For ScAlN2 (P3m1), we search for the strain along [11-20] under uniaxial stress that brings the band gap to 5.621 eV within 0.010 eV. Each run is a GLLB-SC calculation in GPAW. All structures used here were first relaxed with PBEsol. Only the settings -3.6, -2.4, -1.2 and 0 % can be computed, and the search is restricted to these values.

The search begins at -3.6 %, with a result of 5.423 eV. Because the first run already sat at the end of the range and came out too low, every remaining setting lies on one side of it. We therefore continued with -1.2 % and obtained 5.557 eV.

Following a straight line through the last two runs leads to roughly -0.1 %. The closest available setting, 0 %, yields 5.627 eV. The result lies within the tolerance, which completes the search after three runs.